**Which of the films with (100) faces has the minimum direct gap we are after?**

We are looking for a crystal with a minimum direct gap of 2.554 eV, within 0.200 eV, among 15 films with (100) faces. The minimum direct gap of each candidate is calculated with LDA in CP2K, one by one. Previous calculations provide a starting point: the mean nearest-neighbour distance of each candidate, shown here.

| candidate | crystal structure | film | mean nearest-neighbour distance (Å) |
|---|---|---|---|
| In3SbAsP(100) | Imm2 | 8.6 Å | 2.596 |
| B3AsN2(100) | Imm2 | 7.1 Å | 1.607 |
| Sc2GeTe3Se(100) | Imm2 | 8.6 Å | 2.659 |
| RbC2N3(100) | – | 9 Å, N at the surface | 1.477 |
| Bi2SO2(100) | I4/mmm | 3.8 Å | 2.252 |
| HgSO4(100) | Pmn2_1 | 6.6 Å | 1.608 |
| AlGa4Sb5(100) | Imm2 | 8.7 Å | 2.614 |
| GeSnTe2(100) | – | 12 Å, Sn at the surface | 2.851 |
| GaIn2As3(100) | Imm2 | 8.4 Å | 2.489 |
| Sc2GeTe4(100) | I-4m2 | 5.8 Å | 2.737 |
| ZrO2(100) | P4_2/nmc | 5.4 Å | 2.060 |
| SiGeO4(100) | P-42_1m | 8.6 Å | 1.753 |
| Si3Se2O4(100) | – | 8 Å, Se at the surface | 1.743 |
| TiO2(100) | – | 14 Å, O at the surface | 1.855 |
| Si3S2O4(100) | – | 8 Å, S at the surface | 1.715 |

For films with (100) faces, earlier results show that mean nearest-neighbour distance and minimum direct gap tend to move in opposite directions: a larger mean nearest-neighbour distance mostly means a smaller minimum direct gap. We use this to pick the next candidate. Si3Se2O4(100) goes first, and its minimum direct gap comes out at 3.870 eV. The result is above the target, so we turn to a crystal with a larger mean nearest-neighbour distance, namely Bi2SO2(100) (2.252 Å), which gives 1.435 eV. A linear estimate from the last two results points to a mean nearest-neighbour distance near 2.018 Å. Of those still untested, ZrO2(100) is closest at 2.060 Å, and it comes out at 2.487 eV. With 2.487 eV, ZrO2(100) is within range of 2.554 eV, and the search ends after three runs.